At what pressure does the maximum zone-centre phonon frequency without LO shift of Si7Ge (Cmm2) come to 544.6 cm⁻¹, within 2.0 cm⁻¹? This is answered by calculations with PBE, carried out in GPAW. Calculations exist at 0, 1.5, 3 and 4.5 GPa. Settings in between were not run.

The first setting tried is 0 GPa, and the result is 512.6 cm⁻¹. The search started at one end of the available settings. That first value is too low, so the remaining candidates all lie on one side, and 3 GPa comes next. Its result is 535.3 cm⁻¹. A straight line through the last two runs reaches the target at about 4.2 GPa. The nearest available setting is 4.5 GPa, which gives 545.6 cm⁻¹. The run at 4.5 GPa gives 545.6 cm⁻¹, which meets the target of 544.6 cm⁻¹. In all, three runs were made.